### Target density of Co3PtSnS2 (R-3m) by varying the strain along [0001] under uniaxial stress

Using GPAW and PBEsol, we sought the strain along [0001] under uniaxial stress at which the density of Co3PtSnS2 (R-3m) comes to 9.03 g/cm³, with a tolerance of 0.01 g/cm³. No setting other than -1.6, -0.8, 0, +0.8 and +1.6 % can be run.

At 0 %, the starting value is 9.09 g/cm³. Because stretching a crystal usually lowers its density, a result that is too high points to +1.6 %. That run gives 9.03 g/cm³. After two runs, +1.6 % gives 9.03 g/cm³, which meets the target.